This search varies the biaxial strain in the (0001) plane for Zn3TeSeS (P3m1). The target is an in-plane stress of -0.740 GPa, give or take 0.200 GPa. The calculations use PBE in GPAW. Runs are possible only at -1.5, -0.75, +0.75 and +1.5 %.

A run at -1.5 % comes first. It gives -1.785 GPa.

The value so far is too low. We know that more stretching needs more tensile stress. This points to +0.75 % as the next setting. It gives 0.825 GPa.

The last two runs, joined by a straight line, hit the target near -0.60 %. The closest available setting is -0.75 %, which gives -0.869 GPa.

This is close enough to the target of -0.740 GPa. The search is complete.

The table below lists all runs in the order they were made.

| strain (%) | in-plane stress (GPa) |
|---|---|
| -1.5 | -1.785 |
| 0.75 | 0.825 |
| -0.75 | -0.869 |